We want the band gap of C (diamond) to be 4.123 eV, give or take 0.009 eV. The setting we change is the biaxial strain in the (001) plane. Each run is a PBE calculation in the unnamed plane-wave code. The calculations can be done at -1.5, -1, -0.5 and 0 %. No other settings are available.

The first try is at −1 %, and it gives 4.005 eV. Too low. We do not yet know which way the setting should move. A second run at −1.5 % gives 3.942 eV.

A straight line through the last two runs reaches the target at about −0.06 %. The nearest available setting is 0 %. It gives 4.128 eV. That falls within the tolerance. We are done after three runs.